We look for a crystal with a density of states near the Fermi level of 1.05 states/eV per atom, give or take 0.03 states/eV per atom, among 12 crystals that contain ruthenium. The calculations use PBE in FLEUR and are done for one candidate at a time. The crystal structures used here had been relaxed beforehand with PBEsol. The table below lists the candidates with their mean atomic mass, which is already known.

| candidate | mean atomic mass (u) |
|---|---|
| Al4Ni3Cu2Ru (P3m1) | 51.2 |
| Al5RuW2 (P4/mmm) | 75.5 |
| La2AlRuO6 (Fm-3m) | 50.2 |
| CuRu (CsCl type) | 82.3 |
| TaCoRhRu (Pmmm) | 111.0 |
| Ti2CuRu (P4mm) | 65.1 |
| TiVMnRu (P4mm) | 63.7 |
| Ni3Pd2RuSi3 (Amm2) | 63.8 |
| TiCo3Ru3Mo (P-4m2) | 78.0 |
| IrRu (R-3m) | 146.6 |
| Fe7Ru (Im-3m) | 61.5 |
| NbCoRuMo (Pmmm) | 87.2 |

For crystals that contain ruthenium, earlier results suggest that the density of states near the Fermi level tends to be higher when the mean atomic mass is higher. We let this guide the search.

The first candidate is Al4Ni3Cu2Ru, and its density of states near the Fermi level comes out as 0.49 states/eV per atom. The value falls short, which points to a crystal with a higher mean atomic mass. For NbCoRuMo (mean atomic mass 87.2 u) the calculation yields 1.07 states/eV per atom. The result fits the target of 1.05 states/eV per atom, so this is the crystal we wanted. In all, the search took two runs.